## Searching among crystals of space group P3m1 for a chosen longitudinal speed of sound

Here we search 16 crystals of space group P3m1 for a longitudinal speed of sound of 3.5 km/s, allowing 0.1 km/s. The calculations use SevenNet-l3i5 in SevenNet 0.13.0 and treat one candidate at a time.

Before starting, it helps to recall the mean nearest-neighbour distance of the candidates, known from earlier calculations:

| candidate | mean nearest-neighbour distance (Å) |
|---|---|
| TaMoAsC | 2.306 |
| AlGa4InN6 | 1.965 |
| AlCoCuIr | 2.542 |
| Al3NiCu | 2.442 |
| Zn4TeSe3 | 2.510 |
| MgZn2CuO4 | 1.984 |
| LaGd2YO6 | 2.345 |
| Sr4Li4Al3Sn | 3.114 |
| VWC | 2.070 |
| ZrHfCrN3 | 2.171 |
| Si7PbC8 | 1.918 |
| GaCuSO | 2.123 |
| Al5Ni2Cu2Pt | 2.432 |
| AlGa4InP6 | 2.403 |
| NiCu2AuSn4 | 2.615 |
| GaInSb2 | 2.747 |

In earlier results for crystals of space group P3m1, crystals whose mean nearest-neighbour distance is larger mostly have a longitudinal speed of sound that is lower. This gives us a reasonable order in which to try the candidates.

1. We start the search with Si7PbC8 and obtain 8.6 km/s.
2. The result is above the target. We therefore choose a candidate with a larger mean nearest-neighbour distance, namely GaInSb2 at 2.747 Å, and obtain 3.2 km/s.
3. A linear estimate gives a mean nearest-neighbour distance of about 2.701 Å. Among the remaining candidates, NiCu2AuSn4 comes closest at 2.615 Å. It gives 3.5 km/s.

Since this falls within the tolerance, this crystal is the answer, found after three runs.